# Which pressure gives ReMoS4 (R3m) the lattice parameter c we want?

At which pressure does the lattice parameter c of ReMoS4 (R3m) reach 35.0299 Å, within 0.0600 Å? I answer this with vdW-DF-cx calculations in SIESTA. For this exercise, runs are possible at 0, 1.5, 3 and 4.5 GPa only.

I begin with 4.5 GPa, which yields 34.6801 Å. With the value too low, I look at what we know: pressure usually shortens the lattice parameters. This points me to 1.5 GPa, and that run gives 35.4050 Å. Drawing a straight line through the last two results, I expect the target near 3.1 GPa. I run the closest available setting, 3 GPa, and get 35.0095 Å. That is close enough to 35.0299 Å, and the search ends.